**Worked example: the pressure at which SrZrCo2O6 (P4/mmm) reaches a given volume per atom**

We wish to know the pressure at which the volume per atom of SrZrCo2O6 (P4/mmm) comes to 9.593 Å³, give or take 0.020 Å³. Calculations with PET-MAD-S 1.6, carried out in UPET, will settle the question. The calculations can be carried out only at the following settings: 0, 3, 6, 9 and 12 GPa.

We begin at 0 GPa and obtain 10.092 Å³. Our value is too high at this stage. Since pressure lowers the volume per atom, the next setting to try is 6 GPa, and it gives 9.828 Å³.

A straight line through the last two runs reaches the target at about 11.3 GPa. The nearest available setting is 12 GPa, which gives 9.601 Å³. We are within the tolerance, so the search is complete.